Identifying a crystal with the required maximum zone-centre phonon frequency without LO shift from among crystals of space group P-62m

Which of 9 crystals of space group P-62m has a maximum zone-centre phonon frequency without LO shift of 433 cm⁻¹, within 3 cm⁻¹? Candidates are calculated one by one, using r2SCAN in the unnamed code. Earlier calculations give the following values of mean nearest-neighbour distance for the candidates.

\begin{tabular}{lr}
\hline
candidate & mean nearest-neighbour distance (Å) \\
\hline
ThRb2F6 & 2.44 \\
Mg3ZnIn2 & 2.98 \\
Ba2H3Se6N & 1.91 \\
ThK2F6 & 2.41 \\
ThCs2F6 & 2.49 \\
Fe6Ge2C & 2.25 \\
CaF2 & 2.34 \\
SrF2 & 2.49 \\
ThNa2F6 & 2.27 \\
\hline
\end{tabular}

Past results for crystals of space group P-62m suggest that a larger mean nearest-neighbour distance mostly means a lower maximum zone-centre phonon frequency without LO shift, and this is used to guide the search. Starting with Fe6Ge2C, the maximum zone-centre phonon frequency without LO shift comes out at 437 cm⁻¹. Since the value is too high, the search moves to a larger mean nearest-neighbour distance and takes ThNa2F6 (2.27 Å), which yields 461 cm⁻¹. The result for ThNa2F6 moved away from the target, contrary to the rule of thumb, so the mean nearest-neighbour distance is not the only factor at work. Being too high, this points towards a larger mean nearest-neighbour distance. The candidate CaF2, with a mean nearest-neighbour distance of 2.34 Å, gives 434 cm⁻¹. This crystal fits the target, and the search stops here.